Which strain along [110] under uniaxial stress puts the density of YPdBi (half-Heusler) where I want it

Question for this entry: at which strain along [110] under uniaxial stress does the density of YPdBi (half-Heusler) come to 8.66 g/cm³ (within 0.01 g/cm³)? I answer it with PBE runs in CP2K. My runs have to be done at one of 0, +1, +2 and +3 %.

The first run, at 0 %, gives 8.70 g/cm³. Result is too high. From physics, stretching a crystal usually lowers its density. Next I ran +2 %, and it gave 8.62 g/cm³. The last two runs, joined by a straight line, point to about +1.0 %. The closest I can take is +1 %, which gives 8.66 g/cm³. That matches 8.66 g/cm³ within tolerance. Done.